Task: find the biaxial strain in the (010) plane at which AlGa4InN6 (Cm) has a volume per atom of 11.840 Å³ (tolerance 0.030 Å³). Calculations are run with PBEsol in VASP. Only the settings -2, -1, 0, +1 and +2 % are available for calculation.

A first run at -2 % gives 11.544 Å³. Because stretching a crystal usually gives it more volume, and the value obtained so far is too low, the search was moved to 0 %. This run gave 11.842 Å³. This falls within the tolerance, so no further settings were tried.